For HfZn2SnO6 (R3), the aim is to find the biaxial strain in the (11-20) plane at which the band gap becomes 2.42 eV, within 0.01 eV. This was done with PBEsol, using GPAW. I should say that runs are possible at -2.4, -1.2, 0, +1.2 and +2.4 % and at nothing in between.

The first setting tried was 0 %, and it gave 2.65 eV. That is too high, and from one run alone it isn't clear which way to go, so the second run was at -1.2 %. It gave 2.70 eV. The result moved away from the target, so I went to the other side, to +1.2 %, which gave 2.54 eV. Drawing a straight line through the last two results puts the target at roughly +3.0 %. The closest setting I could use was +2.4 %, and it gave 2.42 eV. This result is close enough to 2.42 eV, so no further runs are needed. The search took four runs in total.